The question is at which strain along [001] under uniaxial stress the volume per atom of SiGeSn2 (P-4m2) reaches 26.62 Å³, within 0.02 Å³. We answer it with LDA calculations in CP2K. For this question, the choice is limited to 0, +1, +2 and +3 %, since those are the only settings at which runs are possible.

At 0 %, the result is 26.52 Å³. The current value is too low, and stretching a crystal usually gives it more volume. This points to +2 % as the next setting. The run gives 26.75 Å³.

From a linear estimate through the last two points, the target should be reached at roughly +0.9 %. Running at the nearest setting, +1 %, gives 26.63 Å³. That meets the target within the tolerance, which ends the search after three runs.